Finding the shear strain between [001] and [110] that gives Mg2ZnO3 (I4/mmm) a desired minimum direct gap

Suppose we need the minimum direct gap of Mg2ZnO3 (I4/mmm) to be 3.401 eV, within 0.008 eV. Calculations with PBE in GPAW tell us which shear strain between [001] and [110] achieves this. All structures were first relaxed with PBEsol and then used as they were. Calculations are available only at the following settings: 0, +1.5, +3 and +4.5 %.

We begin at +4.5 % and obtain 3.271 eV. The opening run was placed at the edge of the range of settings. Its result fell short of the target, which leaves only the settings on one side to explore. Moving to +3 % gives 3.340 eV. From a linear estimate based on the last two runs, the target should be reached near +1.7 %. The closest setting we can use is +1.5 %, and it yields 3.400 eV. This is within the tolerance, so the search ends here after three runs.